The search is among 15 crystals that contain germanium. The target is a minimum direct gap of 2.2 eV, within 0.1 eV. Calculations are made singly, with AM05 in VASP. Relaxation of the structures was done beforehand, with PBE.

For each candidate, the mean atomic mass is known in advance. The values are as follows.

```
candidate     structure  mean atomic mass (u)
Ge3N4            P6_3/m                    39
SrCaGe             Pnma                    67
Si2GeN4             R3m                    26
TiGeO4            P-4m2                    31
SiGe2SnO8          Immm                    35
In2SiGeO7            Cm                    40
Ge2SnTe2S            Cm                    92
Zr3GeO8           I-42m                    40
MgGeO3              R-3                    29
Si2GeSnO8          P2/m                    31
Al2SiGeO7            Cm                    24
SiGe               P3m1                    50
Zr2HfGeO8          Pmm2                    47
BaSr2MgGe2O8      P-3m1                    44
Sc2SiGeO7            Cm                    28
```

For crystals that contain germanium, earlier results indicate that a higher mean atomic mass mostly goes with a smaller minimum direct gap. The candidates are chosen with this in mind.

The first candidate is SrCaGe. Its minimum direct gap comes out as 0.4 eV.

This is too low. So a crystal with a lower mean atomic mass is taken next: In2SiGeO7, with 40 u. It gives 2.3 eV.

This crystal meets the requirement. The search is finished after two runs.